Using MACE-MPA-0+D3(BJ) in MACE 0.3.16, we search for the pressure at which the lattice parameter b of Ta2InBiSe8 (P2) equals 7.751 Å within 0.005 Å. Runs are possible only at 0, 0.5, 1, 1.5 and 2 GPa.

Starting at 1 GPa gives 7.793 Å. So far the result is too high, and pressure usually shortens the lattice parameters. The search therefore moves to 1.5 GPa, giving 7.770 Å. By a straight line through the last two points, the target lies near 1.91 GPa. At 2 GPa, the closest available, the result is 7.749 Å. The target, 7.751 Å, is met within tolerance. Search complete.